# Selecting from crystals that contain palladium by volume per atom

We search among 12 crystals that contain palladium for one with a volume per atom of 12.3 Å³ within 0.3 Å³, computing one candidate at a time with MACE-MPA-0 in MACE 0.3.16.

The mean atomic mass is already known for every candidate. The table lists it:

| candidate | structure | mean atomic mass (u) |
|---|---|---|
| MnFe4Co6Ni4Pd | Fmmm | 60.82 |
| CoPd | NiAs type | 82.68 |
| PdSiAs | half-Heusler | 69.81 |
| CoNiPd2 | P4/mmm | 82.62 |
| MnFe2Ni7Pd2 | Pmm2 | 65.86 |
| Ni3Pd | Fm-3m | 70.62 |
| HfPdSi | Pnma | 104.33 |
| BaPdSe3 | P6_3/mmc | 96.13 |
| PdPtGe2 | Pmc2_1 | 111.69 |
| ZnIn2Pd | Pmm2 | 100.36 |
| CoAg5Pd3Sn3 | P3m1 | 106.14 |
| PdPt3S4 | Fmmm | 102.49 |

Earlier results indicate that, among crystals that contain palladium, the volume per atom is mostly larger when the mean atomic mass is higher. We let this guide the search.

We begin with CoNiPd2 and find 13.4 Å³. To lower the result, we pick Ni3Pd, whose mean atomic mass is lower at 70.62 u. The calculation gives 12.2 Å³. This crystal is the one the search looks for, and the search ends after two runs.